The aim was to find the biaxial strain in the (001) plane for which the volume per atom of SiO2 (rutile) equals 7.496 Å³ within 0.008 Å³. All runs used LDA in the unnamed plane-wave code. Calculations are available only at the following settings: -1.5, -1, -0.5 and 0 %.

At 0 %, the calculation gives 7.660 Å³. Because stretching a crystal usually gives it more volume, a value that is too high indicates on which side the target lies. The next run was therefore made at −0.5 % and yielded 7.602 Å³. Drawing a straight line through the two most recent runs gives an estimate of about −1.41 %. The nearest setting available is −1.5 %, which yields 7.492 Å³. The tolerance is thus satisfied, and the search terminates after three runs.